At which pressure does the lattice parameter c of K4ZnAs2 (R-3m) reach 26.320 Å, within 0.030 Å? r2SCAN calculations in GPAW 26.7.0 answer this. Calculations are available only at 0, 0.5, 1 and 1.5 GPa.

The search begins at 1 GPa with a result of 26.397 Å. The last result is too high. As pressure usually shortens the lattice parameters, the next candidate is 1.5 GPa, whose run gives 26.239 Å. The target of 26.320 Å lies between the results for 1 GPa and 1.5 GPa, which are neighbouring settings, but neither result is within the tolerance. The closest is 1 GPa, with 26.397 Å. A straight line between the two results reaches the target at about 1.24 GPa.